## How to pick, from crystals of 5 elements, a crystal with a given transverse speed of sound

Our question is which of 10 crystals of 5 elements has a transverse speed of sound of 4.2 km/s, allowing a tolerance of 0.1 km/s. We calculate the transverse speed of sound with MACE-MPA-0+D3(BJ) in MACE, one candidate after another.

We can draw on earlier calculations here, since they give the mean nearest-neighbour distance of every candidate. The table that follows summarizes them.

```
candidate	mean nearest-neighbour distance (Å)
LiInBi4Sb4Te14 (P2/m)	3.0179
Sc2AlGaIn2N6 (Pm)	2.1566
LiScNbAlO6 (Pm)	1.8942
Al3Ga3SbAs3P2 (P31m)	2.4210
HfSiGe2N4O2 (P1)	1.7603
YAl2CNO (R-3m)	1.9844
Lu2AlGaIn2N6 (Pm)	2.1861
Zn2Cd2TeSe2S (P3m1)	2.5077
KLaHfSnO6 (P4/mmm)	2.1991
Sc3Al2Ga2InO12 (R3)	1.9464
```

To choose among the candidates, we rely on earlier results for crystals of 5 elements. In those, a larger mean nearest-neighbour distance has mostly been accompanied by a lower transverse speed of sound.

To get started, we calculate KLaHfSnO6 and obtain 3.6 km/s. The result is too low. Following our rule, we turn to YAl2CNO, which has a smaller mean nearest-neighbour distance of 1.9844 Å, and obtain 5.1 km/s. From a linear estimate based on the last two results, the target lies at a mean nearest-neighbour distance of about 2.1132 Å. Among those left, Sc2AlGaIn2N6 is nearest (2.1566 Å) and gives 4.2 km/s. This crystal therefore meets the target of 4.2 km/s within the tolerance, and the search stops after three runs.